# Target volume per atom of W3MoSe8 (Imm2): scan over biaxial strain in the (010) plane

Calculations with PBE+D3(BJ) in VASP were run for W3MoSe8 (Imm2) to find the biaxial strain in the (010) plane giving a volume per atom of 19.14 Å³, within 0.04 Å³. Runs could be carried out only at -2.25, -1.5, -0.75 and 0 %.

The first run, at 0 %, gave 19.84 Å³. The value at that point was too high. Since stretching a crystal usually gives it more volume, the next run used -0.75 %, which gave 19.60 Å³. From the last two runs, a linear estimate placed the target near -2.19 %. We used the closest available setting, -2.25 %, and obtained 19.13 Å³. This was within the tolerance, and the search ended there.